Using PBE in PySCF, we seek the biaxial strain in the (100) plane for which the minimum direct gap of KSbSe2 (P2/c) comes to 1.028 eV, allowing a tolerance of 0.010 eV. Runs were possible at -4.5, -3, -1.5 and 0 % and at no other settings, which limits the question to these points.

Starting at -1.5 %, the calculation returns 1.188 eV.

The result lies above the target, and with only one run the direction is unknown, so a second run follows at -3 %, giving 1.109 eV.

A linear estimate from the last two runs points to about -4.5 %, so we run at -4.5 %, the closest available setting, and obtain 1.025 eV.

The result falls within the tolerance, which ends the search after three runs.